The task: find the strain along [11-20] under uniaxial stress at which WSeS (P-6m2) has a density of 9.22 g/cm³, to within 0.01 g/cm³. Each run is a GFN1-xTB calculation in tblite. Only the settings -2.25, -1.5, -0.75 and 0 % are available for runs.

The first run, at 0 %, gives 9.11 g/cm³. The current value is too low. Since stretching a crystal usually lowers its density, we choose -0.75 %, and the result is 9.17 g/cm³. A straight line through the last two runs reaches the target at about -1.38 %. The nearest available setting is -1.5 %, which gives 9.22 g/cm³. This is within the tolerance, so the search stops here.